Among 17 crystals that contain magnesium, the aim was to find one whose formation energy is -0.4755 eV/atom, give or take 0.0700 eV/atom. Each candidate was calculated in turn with r2SCAN, using VASP.

From earlier calculations, the mean nearest-neighbour distance of each candidate is as follows:

| candidate | mean nearest-neighbour distance (Å) |
|---|---|
| MgZnSi2GeO8 (Cm) | 1.710 |
| MgZnCd2O4 (Pmmm) | 2.259 |
| Mg2Zn3Se4S (R3m) | 2.440 |
| MgTiN2 (P3m1) | 2.022 |
| Mg3Zn3Cd2Se8 (Cmm2) | 2.521 |
| MgZn4O5 (P3m1) | 1.973 |
| MgZnCdO3 (Cmc2_1) | 2.007 |
| Mg2ZnCdO4 (R-3m) | 2.148 |
| MgTiGaIr (F-43m) | 2.686 |
| KMgSb (P4/nmm) | 3.157 |
| MgZnO2 (Pna2_1) | 1.964 |
| K2MgC2O6 (R-3m) | 1.627 |
| Mg3CdO4 (Pm-3m) | 2.196 |
| Li2MgC2O6 (R-3) | 1.485 |
| MgHgTe2 (Fd-3m) | 3.003 |
| Mg3Zn2CdTe6 (P3m1) | 2.728 |
| MgCd5O6 (P31m) | 2.103 |

Among crystals that contain magnesium, a larger mean nearest-neighbour distance usually goes with a higher formation energy, at least in earlier results. That steered which candidates I picked.

Mg3Zn2CdTe6 was calculated first and gave a formation energy of -0.7905 eV/atom.

Since the result is below the target, I picked MgHgTe2, whose mean nearest-neighbour distance is larger, at 3.003 Å. It came out at -0.4364 eV/atom.

So this is the crystal in question, and the search ended after two runs.